Which of 11 elemental crystals has a longitudinal speed of sound of 5.032 km/s, within 0.200 km/s? To find out, we calculate the longitudinal speed of sound of one candidate after another with PBEsol in SIESTA 5.4.2.

For each candidate, the mean nearest-neighbour distance is already known from previous calculations. The values are:

```
candidate      mean nearest-neighbour distance (Å)
Cr (bcc)                                     2.439
W (bcc)                                      2.735
C (diamond)                                  1.550
Ru (fcc)                                     2.668
Al (P6_3/mmc)                                2.839
Si (Ia-3)                                    2.349
Pb (hcp)                                     3.460
Nb (bcc)                                     2.840
Si (I4_1/amd)                                2.495
Sn (P6_3/mmc)                                2.838
Ta (bcc)                                     2.841
```

In earlier results for elemental crystals, crystals with a larger mean nearest-neighbour distance were mostly found to have a lower longitudinal speed of sound. This is taken into account when selecting the next candidate. A first calculation, for Ru, yields 7.097 km/s. To bring the value down, we go to a larger mean nearest-neighbour distance. The candidate Nb, at 2.840 Å, gives 5.115 km/s. The search is complete after two runs, with this crystal as the result.